The question is which strain along [11-20] under uniaxial stress brings the phonon-limited hole mobility at 300 K along the stress of MgAl2C2 (P-3m1) to 17.85 cm²/(V s) within 0.20 cm²/(V s). It is answered by runs with PBEsol in Quantum ESPRESSO. For the mobility, the bands were fitted to HSE06 in VASP, and the electron–phonon couplings come from a GGA in Quantum ESPRESSO. Results can be obtained at -1, 0, +1 and +2 % only.

The search starts at +2 %. The result is 17.34 cm²/(V s).

The first run used an end setting. Its result is too low. So the remaining candidates all lie on one side. The run at +1 % comes next. It yields 17.81 cm²/(V s).

This is within the tolerance. The search ends.